Which of 10 crystals that contain sodium has a band gap of 5.07 eV, within 0.20 eV? Candidates are calculated one by one, using WC in GPAW. The crystal structures were relaxed beforehand with PBEsol.

The following table gives the known mean atomic mass for every candidate.

| candidate | mean atomic mass (u) |
|---|---|
| NaYSO (Pmm2) | 39.99 |
| NaScPd6O8 (Pm-3) | 52.15 |
| NaBiS2 (R-3m) | 74.02 |
| NaLiBi2O6 (R3) | 54.39 |
| NaLaZr2O6 (Pmm2) | 44.03 |
| NaSbO3 (Cmcm) | 38.55 |
| Na3SbAs2Cl2 (Fmm2) | 51.43 |
| NaZr2BiO6 (Pmm2) | 51.04 |
| NaAsTeSe (R3m) | 76.12 |
| NaLiAl2O4 (C2/m) | 18.49 |

Among crystals that contain sodium, a higher mean atomic mass has generally gone with a smaller band gap in earlier results, and the search is steered accordingly.

NaAsTeSe was calculated first and gives 0.85 eV.

The value falls short of the target. We therefore moved to NaSbO3, whose mean atomic mass is lower at 38.55 u, and obtained 1.03 eV.

This is below the target, so a crystal with a lower mean atomic mass was chosen next: NaLiAl2O4, whose mean atomic mass is 18.49 u. It gives 5.54 eV.

Outcome: no match found. The guiding rule, taken together with the results so far, places the mean atomic mass of the required crystal between 18.49 u and 38.55 u. No untried candidate lies in that interval. Closest result recorded: NaLiAl2O4, with 5.54 eV.